A wanted in-plane stress for Si3Ge (P3m1) by adjusting the biaxial strain in the (10-10) plane

The aim is the biaxial strain in the (10-10) plane at which Si3Ge (P3m1) has an in-plane stress of -1.679 GPa, to within 0.400 GPa. Calculations use Tersoff in LAMMPS 22 Jul 2025. Runs are restricted to -2, -1, +1 and +2 %, and the search is confined to these settings.

Starting at +1 %, the result is 1.827 GPa. It is known that more stretching needs more tensile stress. Because the current value is too high, the next run used -1 % and obtained -1.945 GPa. That result is within the tolerance, and the search stops after two runs.